Mg3BiSb (P3m1): choice of biaxial strain in the (0001) plane for a target mean nearest-neighbour distance

For Mg3BiSb (P3m1), the biaxial strain in the (0001) plane is varied until the mean nearest-neighbour distance comes within 0.0030 Å of 2.8855 Å. All runs use PBEsol in the unnamed code. No setting other than -1.6, -0.8, 0, +0.8 and +1.6 % is open for a run.

The search starts at 0 %. The result there is 2.9125 Å. The value so far is too high. It is known that stretching a crystal usually moves its atoms apart. The next setting is therefore -1.6 %. It gives 2.8841 Å. The result of 2.8841 Å at -1.6 % meets the target of 2.8855 Å. In total the search needed two runs. By interpolation, exactly 2.8855 Å corresponds to about -1.521 %.